Search among crystals that contain cadmium for a given effective electron mass

This search covers 8 crystals that contain cadmium. The target effective electron mass is 0.171 mₑ, within 0.010 mₑ. Candidates are calculated one after the other with PW91 in GPAW 26.7.0. The structures used here come from a relaxation with LDA. That step came first.

The candidates and their band gap, as known from earlier calculations, are as follows.

| candidate | structure | band gap (eV) |
|---|---|---|
| Zn2Cd2Te3Se | R3m | 0.37 |
| Mg3Cd4HgTe8 | Pm | 0.97 |
| Mg3Cd4HgS8 | Pm | 1.40 |
| MgZn4CdO6 | R3 | 1.00 |
| Zn4CdSnO6 | R3 | 1.61 |
| ZnCdHgTe3 | Imm2 | 0.41 |
| CaCdSi2O6 | C2/c | 3.82 |
| Ca2MgCdSi4O12 | C2 | 4.45 |

Guide for the search: in earlier results for crystals that contain cadmium, the effective electron mass is mostly larger where the band gap is larger.

Mg3Cd4HgTe8 is calculated first. The effective electron mass is 0.094 mₑ.

The last result is too low, so the search moves to a larger band gap. Mg3Cd4HgS8 (1.40 eV) gives 0.174 mₑ.

The result is within the tolerance. This crystal is the answer. The search took two runs.